Finding the biaxial strain in the (001) plane that gives TaVO5 (P2/m) the right band gap

This search looks for the biaxial strain in the (001) plane that brings the band gap of TaVO5 (P2/m) to 0.777 eV, to within 0.010 eV, using PBEsol in VASP 6.6.1. Runs are available at 0, +1, +2 and +3 % and at no other settings.

A first calculation at +1 % yields 0.896 eV. This result is above the target, and one run alone cannot show which way the setting should move, so the next run is made at +2 %, giving 0.831 eV. A straight line through the last two runs reaches the target at about +2.8 %. The nearest available setting is +3 %, which gives 0.771 eV. This result is close enough to the target of 0.777 eV, and the search stops.